The aim is to identify, among 11 crystals of space group P3m1 that contain selenium, a crystal whose shear modulus is 15.7 GPa within 0.6 GPa. Calculations with rVV10 in the unnamed plane-wave code are performed on one candidate at a time.

The mean nearest-neighbour distances of the candidates are known from previous calculations and are given below.

```
candidate	mean nearest-neighbour distance (Å)
Mo2Te3Se	2.70
Bi5SbTe7Se2	3.11
Zr2Te3Se	2.88
Hf2TeSe2S	2.69
Pt4SeS3O4	2.26
Sn4SeS7	2.64
W4Te3Se3S2	2.60
W4Te7Se	2.74
Hf2Te3Se	2.87
Pt2TeSe2S	2.58
ScSn2SbSe5	2.86
```

For crystals of space group P3m1 that contain selenium, the shear modulus has been found in most cases to decrease as the mean nearest-neighbour distance increases, which informs the selection of the next candidate.

Starting with Mo2Te3Se, the calculated shear modulus amounts to 27.4 GPa. Since the value exceeds the target, the search turns to a crystal with a larger mean nearest-neighbour distance, namely Zr2Te3Se (2.88 Å). The result is 13.4 GPa. A linear estimate based on the last two calculations gives a mean nearest-neighbour distance of approximately 2.85 Å. The search continues with ScSn2SbSe5, whose mean nearest-neighbour distance of 2.86 Å is the nearest available, and obtains 22.9 GPa. The value lies above the target. The next candidate is therefore Hf2Te3Se, with a larger mean nearest-neighbour distance of 2.87 Å, and its calculation yields 15.3 GPa. This crystal thus satisfies the condition of the search, which ends here.